The task is to find which of 13 crystals of space group R3m has a minimum direct gap of 3.0 eV, within 0.1 eV. The minimum direct gap is calculated for one candidate at a time with PBEsol in VASP 6.6.1. The volume per atom of each candidate is known from earlier calculations and is listed below.

```
candidate    volume per atom (Å³)
ScAgS2                      20.06
Be4CdS5                     16.01
GaInCdO4                    12.79
InSiP                       23.45
GeC                         11.87
Mg2Zn2CdS5                  21.63
KNbO3                       12.83
Al5Sb3AsP                   26.13
Ge4PbTe2Se3                 24.75
ZnHgSeS                     23.88
SrCaTi2O6                   11.69
ScInCd3O6                   14.68
AlGaIn3P5                   23.28
```

Within crystals of space group R3m, earlier results associate a larger volume per atom mostly with a smaller minimum direct gap, which guides the choice.

The search begins with GeC, which gives 3.2 eV. With the value too high, the next choice is KNbO3, whose volume per atom of 12.83 Å³ is larger. The calculation gives 3.0 eV. This meets the target within the tolerance, and the crystal sought is thus identified.